The search concerns which of 10 crystals of space group Cm that contain chlorine has a band gap of 1.968 eV to within 0.100 eV. Candidates are evaluated one by one using PBEsol in VASP. The formation energy of each candidate, as known from earlier calculations, is listed in the following table.

```
candidate	formation energy (eV/atom)
Bi2Sb2P3Cl3	-0.06
Cs2Ge2Br3Cl3	-1.33
La3Al2Ga2Cl	-0.94
Ca2Si2AsP2Cl3	-0.82
Cs4As3Cl3	-1.07
BaSr3Mg2P3Cl3	-1.35
K2BrCl	-1.91
SrCaH4C2Cl2O6	-1.76
CsAuBr2Cl	-1.05
NaLi2Sc3N3Cl3	-1.67
```

The choice of candidates is guided by earlier results for crystals of space group Cm that contain chlorine, in which those with a higher formation energy mostly show a smaller band gap.

The search begins with CsAuBr2Cl, for which a band gap of 0.307 eV is calculated. Since this result is too low, a crystal with a lower formation energy is selected next: NaLi2Sc3N3Cl3, with −1.67 eV/atom, which gives 3.474 eV. Taking a straight line through the preceding two results, a formation energy near −1.38 eV/atom is predicted. Among the remaining crystals, BaSr3Mg2P3Cl3 (−1.35 eV/atom) is nearest and yields 0.476 eV. The wanted crystal could not be located among the candidates examined. It is inferred from the results and the governing rule that its formation energy lies between −1.67 eV/atom and −1.35 eV/atom, a range in which no untried candidate is found. Across the three runs performed, the closest value, 0.476 eV, was computed for BaSr3Mg2P3Cl3.